**Dependence of the birefringence of SrF2 (fluorite) on biaxial strain in the (001) plane**

Calculations with PBEsol in Quantum ESPRESSO are used to find the biaxial strain in the (001) plane at which SrF2 (fluorite) attains a birefringence of 0.0091, to within 0.0007. Calculations are available only at the settings -2.25, -1.5, -0.75 and 0 %.

Starting at 0 %, the calculation returns 0.0000. The value from the first run, made at the end of the available range, is too low. The search accordingly moves to the settings that remain on one side, beginning with -0.75 %, which gives 0.0046. Following a straight line through the two latest results leads to about -1.48 %. The nearest setting, -1.5 %, produces 0.0092. The target of 0.0091 is thereby met within the tolerance, and the search ends after three runs.